### Biaxial strain in the (110) plane as a route to a target volume per atom in AlInB2Sb4 (P-4m2)

At which biaxial strain in the (110) plane does the volume per atom of AlInB2Sb4 (P-4m2) reach 25.52 Å³, within 0.05 Å³? Calculations with PET-OMat-S in UPET 0.3.1 answer this. Runs could be performed at -2, -1, 0, +1 and +2 % and at no other settings.

To begin with, a run at 0 % gives 25.27 Å³. The value so far was too low. Since stretching a crystal usually gives it more volume, the next run moved to +1 %, which gave 25.49 Å³. Since this is within the tolerance of the target value, the search was complete after two runs.